## Which share of In replaced by Al gives InSb (zinc blende) the wanted bulk modulus

The task was to set the share of In replaced by Al so that InSb (zinc blende) had a bulk modulus of 49.29 GPa, within 0.60 GPa. Calculations with PBE in CP2K answered it. Runs were possible only at 0, 25, 50, 75 and 100 %.

The first run was at 75 %. It gave 46.34 GPa.

That was too low. One run did not show which way to go, so we tried 100 %. It gave 49.65 GPa.

This was within the tolerance. The search stopped.

The runs, interpolated, put exactly 49.29 GPa at about 97.3 %.